# Setting the density of Ta3Nb3Ga2 (Pmm2) by varying the strain along [100] under uniaxial stress

The task is to find the strain along [100] under uniaxial stress at which Ta3Nb3Ga2 (Pmm2) has a density of 11.965 g/cm³, to within 0.008 g/cm³. Each run uses PET-OMAD-S in UPET 0.3.1. Runs can only be done at -3, -2, -1 and 0 %. Nothing in between is available.

The first run, at 0 %, gives 11.854 g/cm³. So far the result is too low. It is known that stretching a crystal usually lowers its density. This points to −1 % as the next setting, and it gives 11.909 g/cm³.

The linear estimate from the last two runs puts the target near −2.0 %. We run at −2 %, the closest setting, and obtain 11.964 g/cm³. That is close enough to the target of 11.965 g/cm³, so the search stops here after three runs.